Locating, among point defects in crystals that contain silicon, a crystal of given maximum gap near the Fermi level

The question here is which of 11 point defects in crystals that contain silicon has a maximum gap near the Fermi level of 4.08 eV, to within 0.20 eV. I calculated the maximum gap near the Fermi level of the candidates one after another with LDA, using VASP. From earlier calculations, I compiled the distance to the site's neighbours of all candidates, as listed below.

```
candidate  crystal structure                      defect  mean distance to neighbours (Å)
Si3N4                  I-43d   C-doped, cell of 28 atoms                             1.81
SnSiO4                  Cmmm  In-doped, cell of 24 atoms                             2.09
ZnSiN2                  P3m1  Al-doped, cell of 36 atoms                             1.86
SiC                     P3m1   B-doped, cell of 40 atoms                             1.94
Si2Ge                   P3m1  As-doped, cell of 36 atoms                             2.44
Si3Ge3N8                 P-6  Sb-doped, cell of 28 atoms                             2.03
Si2CO6                    C2  Al-doped, cell of 36 atoms                             1.71
Si5GeN8                   Pm   S-doped, cell of 42 atoms                             2.11
Hf2SiSnO8              I-4m2  Ge-doped, cell of 48 atoms                             1.73
SiO2                  rutile                     6.25% N                             1.79
Si3SnO8                 C2/m   B-doped, cell of 36 atoms                             1.84
```

Earlier results for point defects in crystals that contain silicon show that those with a larger distance to the site's neighbours mostly have a smaller maximum gap near the Fermi level. I used this trend to guide the choice of candidates.

I started the search with B-doped SiC, whose maximum gap near the Fermi level came out as 1.00 eV.

That is too low. Moving to a smaller distance to the site's neighbours, I calculated Al-doped Si2CO6, whose distance to the site's neighbours is 1.71 Å, and found 5.89 eV.

Since the result is above the target, the next candidate was Al-doped ZnSiN2, with a larger distance to the site's neighbours of 1.86 Å. This gave 1.17 eV.

A linear estimate from the last two results places the target near a distance to the site's neighbours of 1.77 Å. The nearest remaining candidate is SiO2 with 6.25% N, with 1.79 Å, which gave 4.90 eV.

Drawing a straight line through the two most recent points, I expect the target at a distance to the site's neighbours of roughly 1.81 Å. I therefore calculated C-doped Si3N4, whose distance to the site's neighbours of 1.81 Å is the closest left, and obtained 2.53 eV.

After five runs, the search ends without a match. The results so far, together with the rule that guided the search, place the wanted crystal at a distance to the site's neighbours between 1.79 Å and 1.81 Å, yet none of the untried candidates falls in that interval. The closest value I obtained was 4.90 eV, for SiO2 with 6.25% N.